Among 11 films that contain lithium, we look for one with an electron affinity of 1.286 eV, within 0.100 eV, calculating each candidate separately with HSE06@PBE in GPAW 26.7.0. Before these calculations, all structures were relaxed with PBEsol.

The band gap of each candidate is known from earlier calculations and is listed below.

| candidate | crystal structure | film | band gap (eV) |
|---|---|---|---|
| Li3AlGa2O6(010) | C2/m | 8.6 Å | 4.35 |
| LiBiO3(11-20) | R-3c | 10.8 Å | 1.25 |
| LiGaO2(001) | P4_12_12 | 9.6 Å | 4.38 |
| LiAgTe(110) | half-Heusler | 9.2 Å | 2.01 |
| LiNbO3(11-20) | R3c | 5.1 Å | 5.50 |
| Li2GeO3(110) | Cmc2_1 | 4.8 Å | 5.12 |
| Li4SiGeO6(010) | Cm | 4.7 Å | 5.76 |
| LiBr(001) | – | 14 Å, Li at the surface | 6.07 |
| LiZnPS4(100) | I-4 | 14.3 Å | 3.73 |
| LiAlO2(11-20) | R-3m | 7.0 Å | 4.91 |
| Li8Ag2O5(111) | – | 13 Å, Ag at the surface | 1.31 |

Among films that contain lithium, a larger band gap mostly goes with a smaller electron affinity, according to earlier results. The search uses this to choose the next candidate. Calculating Li8Ag2O5(111) first gives an electron affinity of 4.592 eV. Too high. A larger band gap should help, so LiGaO2(001) (4.38 eV) comes next and yields 3.317 eV. To bring the value down, the search moves to a larger band gap. With 6.07 eV, LiBr(001) is chosen, and it gives 1.301 eV. That matches the target of 1.286 eV, so this is the crystal that was sought.